Using VASP 6.6.1 with PBEsol, I searched for the pressure at which the lattice parameter c of CuAg2Sn (P-6m2) comes to 17.67 Å, within 0.04 Å. For this check, the available settings are 0, 4, 8 and 12 GPa, so the answer has to come from one of those.

Run 1 at 0 GPa comes out at 17.78 Å. The value so far is too high. Since pressure usually shortens the lattice parameters, the next run goes to 8 GPa, which gives 17.43 Å. A straight line through the last two runs reaches the target at about 2.5 GPa. The nearest available setting is 4 GPa, which gives 17.59 Å. Neither 0 GPa nor 4 GPa gets within the tolerance, although the target of 17.67 Å lies between their results and the two settings are neighbours. Closest result: 17.59 Å, from 4 GPa. By linear interpolation the target corresponds to about 2.3 GPa.

All runs described above are collected in the table below, in run order.

```
pressure (GPa)  c (Å)
0               17.78
8               17.43
4               17.59
```